### The band gap of KLiTa2O6 (R32) as a function of pressure

For KLiTa2O6 (R32) I wanted the pressure at which the band gap reaches 2.702 eV, within 0.009 eV. I searched for it with PBE calculations in CP2K 2026.2. Before these calculations, the crystal structures were relaxed with PBEsol. The available settings are 0, 2, 4 and 8 GPa. No runs are possible between or beyond these values.

I began with a run at 0 GPa and got 2.600 eV. The first run, made at the limit of the available settings, produced a value that was too low. All remaining candidates therefore lay on one side of it, and of these I took 2 GPa, which gave 2.654 eV. The last two runs put the target at about 3.8 GPa on a straight line. At 4 GPa, the nearest available setting, I got 2.698 eV. Since this lies within the tolerance, no further runs were needed. The search took three runs in total.